This page tracks a search for the pressure that brings the density of MoSe2 (P6_3/mmc) to 7.434 g/cm³ within 0.020 g/cm³, with each run done in CP2K 2026.2 at the LDA level. Runs are only possible at the following settings: 0, 1, 2 and 4 GPa.

At 0 GPa, the first calculation yields 7.141 g/cm³. Our current value is too low. Physics points the way here: pressure raises the density. Following that, we moved to 2 GPa and obtained 7.421 g/cm³. With that, the result sits within the tolerance of the target, and the search closes after two runs.